At what strain along [110] under uniaxial stress does the density of PbTiO3 (P4mm) come to 8.325 g/cm³, within 0.009 g/cm³? Calculations with LDA in ABINIT answer this. The available settings are limited to 0, +1.5, +3 and +4.5 %.

Starting at 0 %, the result is 8.397 g/cm³. Our current value is too high, and stretching a crystal usually lowers its density. The search therefore moves to +1.5 %, which gives 8.375 g/cm³.

A linear estimate from the last two runs points to about +4.9 %. The nearest setting we can use is +4.5 %, and it gives 8.298 g/cm³. A straight line through the last two runs reaches the target at about +3.4 %. The nearest setting available is +3 %, which gives 8.341 g/cm³. Between the neighbouring settings +3 % and +4.5 %, the results bracket the target of 8.325 g/cm³, but neither lies within the tolerance. So no available setting works here. The nearest is +3 %, giving 8.341 g/cm³, and a straight line between the two results suggests the target would be met at about +3.6 %.